## Target mean nearest-neighbour distance of In2Au (antifluorite) by varying the share of In replaced by Pd

Question: which share of In replaced by Pd gives In2Au (antifluorite) a mean nearest-neighbour distance of 2.791 Å, to within 0.010 Å? Runs with VASP at the OFR2 level settle it. Runs are available only at 0, 12.5, 50, 87.5 and 100 %.

First result: 2.638 Å, at 87.5 %.

The value is too low. With only one point, the direction is unclear, so we try 12.5 %, which gives 2.791 Å. That matches 2.791 Å within tolerance, so the search stops here, after two runs.